At which biaxial strain in the (001) plane does the mean nearest-neighbour distance of TaNb2WC4 (Pmm2) come to 2.2590 Å, within 0.0020 Å? We answer this with PBEsol calculations in GPAW. We can only run the calculation at 0, +1.5, +3 and +4.5 %.

The first run, at 0 %, gives 2.2246 Å. The value so far is too low. Since stretching a crystal usually moves its atoms apart, the next setting to try is +1.5 %, which gave 2.2417 Å. A linear estimate based on the last two runs gives about +3.0 %. The closest available choice is +3 %, which yields 2.2536 Å.

The direction was right, the distance too short. A run further along at +4.5 % gives 2.2597 Å. That is inside the tolerance for a target of 2.2590 Å, so we stop after four runs. Between the runs, an interpolation puts exactly 2.2590 Å at roughly +4.33 %.